The task: find the pressure at which LaNi2Sn2 (I4/mmm) has a mean nearest-neighbour distance of 2.6567 Å, to within 0.0030 Å. We compute with PBEsol in Quantum ESPRESSO. The set of possible settings consists of 0, 2, 4 and 8 GPa and nothing in between.

At 4 GPa, the first calculation yields 2.6475 Å.

The current result is too low. We use the fact that pressure usually brings the atoms closer together and choose 0 GPa as the next setting. This run gives 2.6772 Å.

A straight line through the last two runs reaches the target at about 2.8 GPa. The nearest available setting, 2 GPa, gives 2.6618 Å.

Between the neighbouring settings 2 GPa and 4 GPa the result passes the target 2.6567 Å, but neither run lands within the tolerance. Of the two, 2 GPa gives the closer value, 2.6618 Å. Interpolating linearly, we place the target at roughly 2.7 GPa.